**Finding the biaxial strain in the (100) plane that gives NbAs (I4_1md) a chosen strain normal to the plane**

For NbAs (I4_1md), we look for the biaxial strain in the (100) plane at which the strain normal to the plane comes to -2.549 %, within 0.300 %. Each run is a calculation with PBE in CP2K. Calculations are available only at the following settings: -3, -1.5, +1.5 and +3 %.

A first run at +1.5 % yields -1.361 %.

The value so far is too high. Since a crystal that is stretched in a plane usually gets thinner across it, the next setting should lie on the side this indicates, so we try +3 %. It gives -2.664 %.

This is within the tolerance of the target, so the search ends here.

By interpolation between the runs, we can estimate that exactly -2.549 % is reached at about +2.87 %.